### Tuning the minimum direct gap of Ba2IClF2 (P4mm) by strain along [110] under uniaxial stress

The aim was to find the strain along [110] under uniaxial stress at which the minimum direct gap of Ba2IClF2 (P4mm) came to 4.509 eV, within 0.004 eV. The runs used PBE in ABINIT. The atomic positions and cells came from an earlier relaxation with PBEsol. Only a fixed set of settings was available for the simulations: -1, -0.5, 0, +0.5 and +1 %.

The first run, at -0.5 %, gave 4.457 eV. The value was below the target, but one run gave no direction, so the next was made at 0 %, giving 4.480 eV. According to a linear estimate from the last two points, the target lay at about +0.63 %. The run at +0.5 %, the nearest setting, gave 4.498 eV. A linear estimate from the last two runs put the target near +0.81 %, so the run was made at +1 %, the closest setting available. It gave 4.516 eV. Neither of the two neighbouring settings, +0.5 % and +1 %, gave a result within the tolerance, even though 4.509 eV lay between their values. The best of them was +1 %, with 4.516 eV. A straight line between the two results met the target at roughly +0.81 %.